Exercise: find the pressure for which the minimum optical phonon frequency of Zr (hcp) equals 60 cm⁻¹ to within 1 cm⁻¹. We use PBEsol, as implemented in Quantum ESPRESSO. Only the settings 0, 1.5, 3 and 4.5 GPa are available for the calculations.

Step 1: run at 0 GPa. The value is 68 cm⁻¹. The first setting lies at the end of the range. Its value is too high. So the search continues on the one side that is left, with 1.5 GPa. This gives 66 cm⁻¹.

We keep going in the same direction, to 3 GPa. The value there is 63 cm⁻¹. A straight line through the last two runs reaches the target at about 4.5 GPa. The nearest available setting is 4.5 GPa. It gives 60 cm⁻¹. This is within the tolerance. The search ends here.

The table that follows repeats each run described above. The runs are given in the order in which they were made.

```json
[
  {"pressure (GPa)": 0, "min. optical phonon at Γ (cm⁻¹)": 68},
  {"pressure (GPa)": 1.5, "min. optical phonon at Γ (cm⁻¹)": 66},
  {"pressure (GPa)": 3, "min. optical phonon at Γ (cm⁻¹)": 63},
  {"pressure (GPa)": 4.5, "min. optical phonon at Γ (cm⁻¹)": 60}
]
```